### Finding the strain along [0001] under uniaxial stress that gives Zr3CN (R-3) a chosen mean nearest-neighbour distance

The task is to find the strain along [0001] under uniaxial stress at which Zr3CN (R-3) has a mean nearest-neighbour distance of 2.2946 Å, to within 0.0009 Å. The calculations use r2SCAN in the unnamed code. Only the following settings are available for runs: -1.6, -0.8, 0, +0.8 and +1.6 %.

The run at 0 % comes first and gives 2.2894 Å. Because stretching a crystal usually moves its atoms apart, a result that is too low points toward +1.6 %. Running at +1.6 %, we obtain 2.2992 Å.

A straight line through the last two runs reaches the target at about +0.85 %. The nearest available setting is +0.8 %, which gives 2.2942 Å. The value falls within the tolerance, so no further runs are needed. In all, the search took three runs.